**Hunting for a particular maximum zone-centre phonon frequency without LO shift among crystals of space group P4_32_12**

Among 8 crystals of space group P4_32_12, is there one whose maximum zone-centre phonon frequency without LO shift comes to 504 cm⁻¹, within 40 cm⁻¹? The maximum zone-centre phonon frequency without LO shift of each candidate is worked out in turn, using PBE in VASP.

The table that follows sets out the volume per atom for each candidate, taken from earlier calculations.

| candidate | volume per atom (Å³) |
|---|---|
| Ge | 21.5 |
| TeSe2 | 32.6 |
| SiO2 | 15.4 |
| Si | 18.4 |
| GeO2 | 15.8 |
| CO2 | 7.8 |
| TeS2 | 28.3 |
| TeO2 | 15.7 |

The choice is guided by what earlier results show for crystals of space group P4_32_12: those with a larger volume per atom mostly have a lower maximum zone-centre phonon frequency without LO shift.

First up is TeS2: its maximum zone-centre phonon frequency without LO shift comes out at 331 cm⁻¹. That is too low, so the next candidate should have a smaller volume per atom: Ge, with 21.5 Å³. It gives 269 cm⁻¹. Contrary to the rule of thumb, Ge takes us further from the target, a reminder that the volume per atom is not the whole story. We carry on. Since the value is below the target, a crystal with a smaller volume per atom comes next. GeO2, whose volume per atom is 15.8 Å³, yields 889 cm⁻¹. A linear estimate from the two latest results places the target at about 19.3 Å³ in volume per atom. Si, at 18.4 Å³, is the closest remaining candidate, giving 494 cm⁻¹. This crystal is the one the search set out to find.